# Searching crystals that contain niobium for a target Debye temperature

Using SevenNet-0+D3(BJ) in SevenNet 0.13.0, we calculated the Debye temperature for one candidate at a time in order to find which of 14 crystals that contain niobium reaches 526 K within 8 K.

Earlier calculations provide the volume per atom of each candidate. These are collected in the following table.

```
candidate	structure	volume per atom (Å³)
HfNbO4	C2/m	14.057
TaNbGa2O8	Cm	12.749
TaNbGa2O8	P2	10.799
KNbO3	R3m	13.345
Ba2ScNbO6	Fm-3m	14.192
NbTlO4	P2/c	12.932
YNbSi2O8	I-4	10.088
MgNb2O6	P2_12_12	11.553
NbAlPb2O6	Pmm2	12.556
SrHfTaNbO8	Cm	14.124
TaNbP2	Imm2	15.570
Y2TaNbO8	P2	12.404
LiNbO3	R3c	10.760
YNbO4	P2/c	12.406
```

The selection relied on a trend seen in earlier results for crystals that contain niobium, in which a larger volume per atom usually accompanies a lower Debye temperature.

The search started with YNbO4, yielding 476 K. Since the value was too low, MgNb2O6 was calculated next, its volume per atom of 11.553 Å³ being smaller. The result was 482 K. The result lies below the target. The next candidate, TaNbGa2O8 (P2), has a smaller volume per atom (10.799 Å³) and gave 492 K. To raise the value, a candidate with a smaller volume per atom was selected. YNbSi2O8, with 10.088 Å³, gave 621 K. A straight line through the last two results places the target at a volume per atom of about 10.612 Å³. Of the remaining candidates, LiNbO3 (10.760 Å³) comes closest, and it gave 500 K. The search was therefore concluded without a match. The results, taken together with the guiding rule, place the volume per atom of the sought crystal between 10.088 Å³ and 10.760 Å³, whereas no remaining candidate lies in that interval. Of the crystals examined, LiNbO3 came nearest, with 500 K.